**Cd4Te3Se (P-43m): adjusting shear strain between [001] and [110] to reach a given minimum direct gap**

The task in this entry is to find the shear strain between [001] and [110] at which the minimum direct gap of Cd4Te3Se (P-43m) comes to 0.42 eV, with a tolerance of 0.01 eV. I use PBEsol in VASP 6.6.1. Calculations can be done at 0, +1.8, +3.6 and +5.4 % and at no other settings.

The run at +1.8 % comes first and gives 0.46 eV. Too high. To find the direction I need a second point, and at +3.6 % I obtain 0.42 eV. This is within the tolerance, so I stop here.